This search addresses the pressure at which NaLiTa2Ge2O10 (C2) attains a lattice parameter a of 6.450 Å (tolerance 0.010 Å), using SIESTA 5.4.2 at the LDA level. No settings other than 0, 2, 4 and 8 GPa were available for the calculations.

The first run, at 8 GPa, gives 6.164 Å. Because pressure usually shortens the lattice parameters and the current value was too low, 2 GPa was chosen for the next run, giving 6.358 Å.

The target is estimated at roughly −0.8 GPa by a straight line through the last two points. The calculation is performed at the nearest available setting, 0 GPa, giving 6.447 Å. With this value, the target of 6.450 Å is reached within the tolerance after three runs, and the search was stopped.